Our question: at what biaxial strain in the (001) plane does the volume per atom of CoSi (P2_13) reach 11.392 Å³, within 0.010 Å³? We answer it with GFN1-xTB calculations in tblite. The available settings are -1, -0.5, 0, +0.5 and +1 %. No values in between can be computed here.

First try: 0 %. This gives 11.485 Å³. We are too high at the moment. Recall that stretching a crystal usually gives it more volume. This points us to −1 %, which gives 11.353 Å³. From a straight line through the last two results, we expect the target near −0.70 %. The nearest setting on offer is −0.5 %. There we get 11.418 Å³. None of the settings gives a result within the tolerance. The target of 11.392 Å³ is bracketed by the neighbours −1 % and −0.5 %. Of these, −0.5 % comes closest, with 11.418 Å³. If we join the two results by a straight line, the target sits at about −0.70 %.